Using the chgnet package with CHGNet 0.3.0, the workflow calculates the maximum zone-centre phonon frequency without LO shift of 10 crystals that contain tungsten one by one until it finds a value of 710.0 cm⁻¹, within 30.0 cm⁻¹.

The table below gives the mean atomic mass of each candidate, which is available before the search begins.

\begin{tabular}{lr}
\hline
candidate & mean atomic mass (u) \\
\hline
WP (WC type) & 107 \\
Hg3WPb3Sb2O14 (P321) & 82 \\
WMoO6 (P4/mmm) & 47 \\
TaW (Cmmm) & 182 \\
CrWO6 (Fm-3m) & 41 \\
WGeO5 (Pmma) & 48 \\
WGeO5 (I4mm) & 48 \\
WMoO6 (Amm2) & 47 \\
ZrWO5 (I4mm) & 51 \\
W3MoO12 (Pmmm) & 52 \\
\hline
\end{tabular}

For crystals that contain tungsten, a higher mean atomic mass has mostly been found together with a lower maximum zone-centre phonon frequency without LO shift in earlier results. The search uses this to decide which candidate to calculate next.

The first calculation, for WGeO5 (I4mm), yields 1036.7 cm⁻¹. With the last result too high, Hg3WPb3Sb2O14 is chosen next for its higher mean atomic mass of 82 u. Its calculation gives 677.8 cm⁻¹. The result falls short of the target, so the search moves to W3MoO12, whose mean atomic mass of 52 u is lower. It gives 969.1 cm⁻¹. No crystal found in the search reaches 710.0 cm⁻¹, and the workflow therefore closes after three runs. Following the rule used to choose candidates, and in light of the values already computed, the mean atomic mass of the wanted crystal is expected to lie between 52 u and 82 u. None of the untried candidates does, so the search ends with Hg3WPb3Sb2O14's 677.8 cm⁻¹ as the closest result.